There are 11 crystals that contain hydrogen to choose from. We look for one with a band gap of 2.664 eV, within 0.200 eV, calculating one candidate at a time with PBE in SIESTA. A separate relaxation with PBEsol supplied the crystal structures. The following table gives the known mean atomic mass of each candidate.

```
candidate,structure,mean atomic mass (u)
CsKMnH6,F-43m,25.9
MgZnAg2H6,Fm-3m,31.1
Na2PtH4,I4/mmm,35.0
NaPH4O5,P2_1/m,12.5
LiTaNbHO6,R3,37.8
RbAlH8N4,P4/n,12.6
Na2AsPH8O10,Pm,14.5
La4H3N3,P2/m,60.1
RbScH8N4,P4/n,13.9
LuTi3H8,Pm-3m,27.2
LuTiH4,P4/mmm,37.8
```

Among crystals that contain hydrogen, a higher mean atomic mass has in earlier results mostly gone together with a smaller band gap. The search draws on this tendency.

The search starts with MgZnAg2H6. The result is 0.000 eV.

The value lies below the target. A lower mean atomic mass is called for, and NaPH4O5, at 12.5 u, gives 5.550 eV.

A linear estimate gives a mean atomic mass of about 22.2 u for the target. Of the candidates left, CsKMnH6 lies closest, at 25.9 u. It gives 2.582 eV.

This lies within the tolerance. This crystal is the one that was sought.